Among 12 oxygen-doped crystals that contain nitrogen, we look for one whose substitution energy comes to −0.919 eV within 0.090 eV, calculating the substitution energy with PBE in Quantum ESPRESSO for one candidate after another.

As a starting point, the following table lists the distance to the site's neighbours for each candidate, as known from earlier calculations.

\begin{tabular}{lrrr}
\hline
candidate & crystal structure & defect & mean distance to neighbours (Å) \\
\hline
Sr2BrN & R-3m & O-doped, cell of 28 atoms & 2.68 \\
Sc2InN3 & P-3m1 & O-doped, cell of 24 atoms & 2.34 \\
WN & WC type & O-doped, +1.2\% biaxial strain in the (0001) plane, cell of 36 atoms & 2.35 \\
YScGaN3 & P3m1 & O-doped, −3\% biaxial strain in the (0001) plane, cell of 24 atoms & 2.32 \\
GaAl3N4 & Pm & O-doped, cell of 32 atoms & 2.03 \\
Hf3TiN4 & Pm-3m & O-doped, cell of 32 atoms & 2.36 \\
Mg2SiGeN4 & Pc & O-doped, cell of 32 atoms & 2.04 \\
GaN & zinc blende & O-doped, cell of 32 atoms & 2.06 \\
Ti4C3N & R-3m & O-doped, cell of 32 atoms & 2.22 \\
Sc4InN5 & C2/m & O-doped, cell of 30 atoms & 2.33 \\
TaMoN & P4/nmm & O-doped, cell of 24 atoms & 2.27 \\
ScAl2InN4 & Pm & O-doped, cell of 32 atoms & 2.12 \\
\hline
\end{tabular}

Earlier results for oxygen-doped crystals that contain nitrogen show that those with a larger distance to the site's neighbours mostly have a lower substitution energy. This guides the choice among the candidates.

1. Taking O-doped Ti4C3N as the first candidate, we obtain a substitution energy of −1.885 eV.
2. Since the result falls short of the target, we turn to a smaller distance to the site's neighbours and take O-doped GaAl3N4, with 2.03 Å, which gives −0.524 eV.
3. The last two results, read as a straight line, place the target at a distance to the site's neighbours of about 2.09 Å. This points to O-doped GaN, the nearest of the remaining candidates at 2.06 Å, which gives −0.945 eV.

With this value inside the tolerance, the crystal in question has been found.